At which biaxial strain in the (0001) plane does the mean nearest-neighbour distance of MgZnSn2O6 (R3) reach 2.070 Å, within 0.002 Å? I answer this with SevenNet-0 calculations in SevenNet. For this exercise, runs are possible at 0, +1.2, +2.4 and +3.6 % only.

I begin with 0 %, which yields 2.063 Å.

The value so far is too low. Since stretching a crystal usually moves its atoms apart, I know which side to search on, and I try +2.4 % next. It gives 2.085 Å.

I fit a straight line to the last two runs and read off about +0.8 %. The run at +1.2 %, the nearest available setting, gives 2.074 Å.

No setting reaches the target within the tolerance. The neighbouring settings 0 % and +1.2 % give results on either side of 2.070 Å, but neither is close enough. The closest is +1.2 %, with 2.074 Å. A straight line between the two results reaches 2.070 Å at about +0.8 %.